This section searches for the biaxial strain in the (0001) plane that gives Al5As4P (R3m) a strain normal to the plane of 0.532 %, within 0.050 %, using PET-OMat-S in UPET. Runs are limited to -1, -0.5, +0.5 and +1 %, and no other setting can be chosen.

A first run at +1 % yields -0.478 %.

The next run uses -0.5 %. It was chosen because the value so far is too low and because a crystal that is stretched in a plane usually gets thinner across it. The result is 0.249 %.

A linear estimate based on the last two runs points to about -1.08 %. At -1 %, the closest setting available, we obtain 0.500 %.

Since this is close enough to 0.532 %, within the tolerance, no further runs are needed. The search took three runs in total.